This section determines the pressure at which Al2GaIn4P7 (R3m) attains a mean nearest-neighbour distance of 2.4130 Å, with a tolerance of 0.0010 Å. All runs use PBEsol in VASP 6.6.1. The available runs are limited to 0, 0.5, 1 and 2 GPa.

We begin at 0 GPa. The result is 2.4238 Å.

At this stage the value is too high. Because pressure usually brings the atoms closer together, the search moves to 1 GPa. The result is 2.4136 Å.

This lies within the tolerance. The search ends here.